Task: find the biaxial strain in the (0001) plane at which the volume per atom of In3BiO6 (R3) reaches 13.40 Å³, within 0.02 Å³. We answer this with PBEsol calculations in GPAW. Pick the setting from this list: -1, 0, +1 and +2 %. Other values cannot be run.

The first run is at 0 %. It gives 13.52 Å³.

So far the result is too high. We use a known fact here: stretching a crystal usually gives it more volume. This points to -1 %, which gives 13.41 Å³. This is close enough to 13.40 Å³. We stop after two runs.